Sn2SeS (Pmm2): uniaxial stress against strain along [001] under uniaxial stress

Target: uniaxial stress of Sn2SeS (Pmm2) at -0.3 GPa ± 0.1 GPa. Variable: strain along [001] under uniaxial stress. Method PBE, program ABINIT. Runs are available only at -1.5, -0.75, +0.75 and +1.5 %.

First run at -1.5 % gives -0.6 GPa. +0.75 % was chosen next because more stretching needs more tensile stress and the value so far is too low. It gives 0.2 GPa. A line through the last two results gives about -0.66 %. Nearest setting is -0.75 %, result -0.3 GPa. That meets the tolerance. No further runs needed.